Target: a mean nearest-neighbour distance of 2.4656 Å for Al5InAs5P (Cm), within 0.0004 Å. The share of Al replaced by Ga is varied in PET-OMat-S runs with UPET. The only available settings are 0, 40, 60, 80 and 100 %.

The search starts at 80 %, which gives 2.4684 Å. That is too high, and one run does not show which way to go, so a second run follows at 100 %: 2.4706 Å. A straight line through the two latest runs hits the target at about 55 %. At 60 %, the nearest available setting, the result is 2.4668 Å. From the last two runs, a straight line points to about 47 %. Running at the nearest setting, 40 %, gives 2.4657 Å. That is close enough to the target of 2.4656 Å, and the search stops after four runs.